## Screening crystals of space group I-4m2 for a required maximum zone-centre phonon frequency without LO shift

Among 15 crystals of space group I-4m2, we want the one whose maximum zone-centre phonon frequency without LO shift lies within 20 cm⁻¹ of 684 cm⁻¹. We calculate the maximum zone-centre phonon frequency without LO shift for one candidate at a time with PET-MAD-S 1.6, using UPET 0.3.1.

Earlier calculations give the following values of mean nearest-neighbour distance for the candidates:

| candidate | mean nearest-neighbour distance (Å) |
|---|---|
| AlGa4P5 | 2.36 |
| LiIn2BiSe2 | 2.65 |
| TiSi4C5 | 1.90 |
| Au4IN | 2.24 |
| Nb4CN2 | 2.18 |
| MgZn4S5 | 2.35 |
| AlGa2SbN2 | 2.11 |
| AlGa4Sb5 | 2.66 |
| SnSb2Te2S2 | 2.86 |
| Si5Ge2C3 | 2.02 |
| AlGa4As5 | 2.46 |
| Cd2HgSeS2 | 2.57 |
| ZrHf2TiN4 | 2.23 |
| MgZnGa | 2.59 |
| Ga2CuAsS2 | 2.34 |

Among crystals of space group I-4m2, a larger mean nearest-neighbour distance has mostly gone with a lower maximum zone-centre phonon frequency without LO shift in earlier results, and this guides which candidate to try next.

1. We start with MgZnGa. It gives 250 cm⁻¹.
2. The result falls short, so we pick Si5Ge2C3, with a smaller mean nearest-neighbour distance of 2.02 Å. Its result is 739 cm⁻¹.
3. A straight line through the last two results suggests a mean nearest-neighbour distance near 2.08 Å. AlGa2SbN2, at 2.11 Å, is the nearest remaining candidate and yields 695 cm⁻¹.

This crystal falls within the tolerance of the target, so the search ends with it.